# Biaxial strain in the (001) plane as a control parameter for the strain normal to the plane of TaNb3S8 (P2/m)

Calculations at the PBEsol level with VASP 6.6.1 were used to find the biaxial strain in the (001) plane for which the strain normal to the plane of TaNb3S8 (P2/m) equals 1.51 % to within 0.20 %. No runs are possible at settings other than -1.5, -0.75, +0.75 and +1.5 %.

A first run at +0.75 % gave -0.74 %. The value obtained so far was too low. Since a crystal that is stretched in a plane usually gets thinner across it, the search moved to -0.75 %, which gave 0.76 %.

A linear estimate based on the last two results places the target near -1.50 %. The closest available setting is -1.5 %, at which 1.53 % was obtained. Agreement within the tolerance was thereby reached after three runs, and the search was ended.

The following table collects every run described in this section, in the sequence in which it was carried out.

| strain (%) | normal strain (%) |
|---|---|
| 0.75 | -0.74 |
| -0.75 | 0.76 |
| -1.5 | 1.53 |